Setting the Fermi velocity of FeCoNi (Imm2) by adjusting the strain along [100] under uniaxial stress

Which strain along [100] under uniaxial stress brings the Fermi velocity of FeCoNi (Imm2) to 2.501 ×10⁵ m/s, give or take 0.004 ×10⁵ m/s? The calculations below, done with PBEsol in VASP 6.6.1, settle it. Keep in mind that calculations could only be done for -2, -1, 0 and +1 %.

I began at 0 % and got 2.453 ×10⁵ m/s. The result falls short, but one point can't tell which way to move. At +1 %, the second run gives 2.410 ×10⁵ m/s. The last two results, joined by a straight line, hit the target at roughly −1.1 %. So next is −1 %, giving 2.484 ×10⁵ m/s. Right direction, not far enough. Going further to −2 % gives 2.500 ×10⁵ m/s. That is within tolerance of the target, so the search stops here.